### Screening crystals of space group Amm2 for effective electron mass

Which of 9 crystals of space group Amm2 has an effective electron mass of 0.20 mₑ, to within 0.02 mₑ? The effective electron mass is obtained candidate by candidate from PBE calculations in GPAW. From earlier calculations, the candidates have the following values of band gap.

```
candidate   band gap (eV)
Zn3CdTe4              0.8
K4Ag2BiSb             1.0
Zn3CdSe4              0.8
Cd2SeSO8              2.1
Zn3CdS4               1.6
Ta3NbO10              2.6
ZrGeO3                2.5
Na4SeS                1.4
Ga2In2AsP3            0.4
```

In earlier work on crystals of space group Amm2, crystals with a larger band gap were mostly found to have a larger effective electron mass. The search uses this tendency to select candidates. Cd2SeSO8 is taken first and gives 0.41 mₑ. This is too high, so a crystal with a smaller band gap is taken next: Na4SeS, whose band gap is 1.4 eV. It gives 0.20 mₑ. The result matches the target of 0.20 mₑ within the tolerance, so this is the crystal that was looked for.